**How I found the pressure for a chosen minimum direct gap in Si3GeO8 (Pmmm)**

I wanted to find the pressure at which Si3GeO8 (Pmmm) has a minimum direct gap of 6.5 eV, give or take 0.1 eV, and used GLLB-SC in GPAW 26.7.0 to get there. The crystal structures come from a prior PBEsol relaxation. For this I'm restricted to runs at 0, 5, 10 and 15 GPa.

I started at 5 GPa and got 6.7 eV.

That is too high, and one run doesn't tell me which way to go, so I made a second run at 10 GPa. It gives 7.0 eV.

Fitting a straight line to the last two points puts the target near 1.7 GPa, so I ran the closest available setting, 0 GPa, and got 6.5 eV.

That meets the target within the tolerance, after three runs.